Which pressure gives Ni5Ge3 (C2/c) the volume per atom we want?

For Ni5Ge3 (C2/c), which pressure gives a volume per atom of 12.022 Å³, within 0.060 Å³? I find out by running PW91 calculations in SIESTA. I can only run the calculations at 0, 5, 10, 15 and 20 GPa, so the answer must be picked from these settings.

At 5 GPa, the first result is 12.308 Å³.

The value so far is too high. Since pressure lowers the volume per atom, I know which side to search on, and I try 10 GPa next. It gives 11.989 Å³.

Close enough: the search finishes here, after two runs in total.

An interpolation between the runs gives about 9.48 GPa for exactly 12.022 Å³.